Which biaxial strain in the (001) plane gives MgZnO2 (I-42d) a band gap of 2.07 eV, within 0.01 eV? Calculations with LDA in SIESTA will tell us. Our options for the calculation are -0.75, 0, +0.75 and +1.5 %. Any answer has to be one of these.

The first run, at 0 %, gives 2.15 eV. Higher than we want. A single run can't show the direction, so we take −0.75 % next and get 2.16 eV. Going that way made it worse, so we switch to +1.5 %, on the other side, and get 2.07 eV. That is within the tolerance, so we stop.